Using PET-MAD-S 1.6 in UPET, runs at several settings of the biaxial strain in the (0001) plane are made until the density of Ge2Sn2Se3S (R-3m) lies within 0.01 g/cm³ of 5.56 g/cm³. Calculations are available only at 0, +0.8, +1.6 and +2.4 %.

We start at 0 %, which gives 5.60 g/cm³.
The value so far is too high. Since stretching a crystal usually lowers its density, the next setting is +1.6 %, which gives 5.51 g/cm³.
Drawing a straight line through the last two results gives about +0.71 % for the target. We use +0.8 %, the nearest available setting, and obtain 5.55 g/cm³.
This run is within the tolerance, and the search concludes after three runs.

The complete sequence of runs described above is given in the following table.

```json
[
  {"strain (%)": 0, "density (g/cm³)": 5.60},
  {"strain (%)": 1.6, "density (g/cm³)": 5.51},
  {"strain (%)": 0.8, "density (g/cm³)": 5.55}
]
```